We looked for the biaxial strain in the (0001) plane that brings the in-plane stress of HfS2 (CdI2 type) to 2.6 GPa, with a tolerance of 0.5 GPa, using optB88-vdW in CP2K 2026.2. Only the settings -3, -1.5, +1.5 and +3 % were possible for the runs.

We started at −3 % and got −5.8 GPa.

Our current value is too low. From physics we expect that more stretching needs more tensile stress. Following that, we chose −1.5 %, and it gave −2.7 GPa.

Drawing a straight line through the last two results puts the target near +1.1 %, so we ran the closest available setting, +1.5 %, and got 2.4 GPa.

We stopped here, since this result is within the tolerance. In total the search took three runs.